**Selecting one of the crystals of space group P3m1 by its maximum zone-centre phonon frequency without LO shift**

Which of 12 crystals of space group P3m1 has a maximum zone-centre phonon frequency without LO shift of 214 cm⁻¹, within 20 cm⁻¹? The maximum zone-centre phonon frequency without LO shift is calculated for one candidate at a time, with SevenNet-l3i5 in SevenNet 0.13.0. For each candidate, the bulk modulus was calculated earlier. These values appear below.

```
candidate   bulk modulus (GPa)
ZrHfCO                  207.94
ZrHfSiN3                226.61
InAuPdSn                 80.52
CrW3MoN5                352.49
NiCu2AuSn4               82.43
TaSi7Ge4C4              116.00
GaCuO2                  114.16
ZnHgAsBr                 16.07
Al7Co4Ni3               141.38
InCuSn                   53.99
MgZn2SeS2                60.73
TiAl2Ni                 114.43
```

Among crystals of space group P3m1, a higher bulk modulus mostly goes with a higher maximum zone-centre phonon frequency without LO shift, according to earlier results. The search made use of this.

1. First, InCuSn is tried. It gives a maximum zone-centre phonon frequency without LO shift of 162 cm⁻¹.
2. The result is too low. The next crystal, InAuPdSn, has a higher bulk modulus of 80.52 GPa. It yields 157 cm⁻¹.
3. The value for InAuPdSn moved away from the target, against expectation. The bulk modulus is therefore not the whole story. The search goes on. With the value below the target, the search moved to GaCuO2, a crystal with a higher bulk modulus (114.16 GPa), which gives 614 cm⁻¹.
4. A straight line through the two latest results points to a bulk modulus near 84.72 GPa. NiCu2AuSn4 has a bulk modulus of 82.43 GPa, the closest among those left. The result is 202 cm⁻¹.

This crystal is therefore the one sought.